Locating a desired band gap among crystals of space group R3m that contain phosphorus

Calculations with SCAN in VASP 6.6.1, performed for one candidate at a time, were used to find which of 10 crystals of space group R3m that contain phosphorus has a band gap of 0.422 eV, within 0.070 eV. Prior to these calculations, all structures were relaxed with PBE. Known values of the mean atomic mass for all candidates are given in the following table.

| candidate | mean atomic mass (u) |
|---|---|
| MgIrP2 | 69.6 |
| B2PN | 16.7 |
| GaAlP2 | 39.7 |
| Al3Ga2AsP4 | 41.9 |
| Ga5Sb4P | 86.7 |
| Al2In3As4P | 72.9 |
| In5Sb4P | 109.2 |
| MgOsP2 | 69.1 |
| Al4Sb2AsP | 57.2 |
| MgRhP2 | 47.3 |

In earlier results for crystals of space group R3m that contain phosphorus, those with a higher mean atomic mass were mostly found to have a smaller band gap, and the candidates were selected accordingly. We began with GaAlP2, whose band gap comes out as 1.899 eV. Being too high, the value calls for a higher mean atomic mass. For Ga5Sb4P, with 86.7 u, the result is 0.000 eV. Following the linear estimate of about 76.3 u for the mean atomic mass, the next candidate was Al2In3As4P (72.9 u), which yields 0.436 eV. The search among crystals stopped here, with the sought crystal identified after three runs.